The aim here is to find the thickness of a film with (10-10) faces at which InP (wurtzite) has a band gap of 1.28 eV, give or take 0.05 eV, using calculations with LDA in SIESTA 5.4.2. The calculations can only be run at a fixed set of settings, however: 3.6, 7.3, 10.9 and 14.6 Å.

A first calculation at 10.9 Å comes out at 1.09 eV.

The value falls short of the target. With only one point, the direction is not yet clear, so we try 3.6 Å next, which yields 1.87 eV.

Because the target falls between the results for 3.6 Å and 10.9 Å, the next setting is 7.3 Å, which lies between them. It gives 1.25 eV.

The result is within the tolerance, so the search finishes after three runs.